I wanted the share of S replaced by Se at which LiSbS2 (P2_1/m) has a volume per atom of 23.246 Å³, to within 0.100 Å³. To find it, I ran PET-OMat-S in UPET. I have 0, 25, 50 and 75 % to choose from when setting up runs, and nothing in between.

The first run, at 25 %, gives 22.618 Å³. That is too low, and one run does not show which way to go, so I tried 50 %. It gives 23.276 Å³. That is within the tolerance, so the search ends here.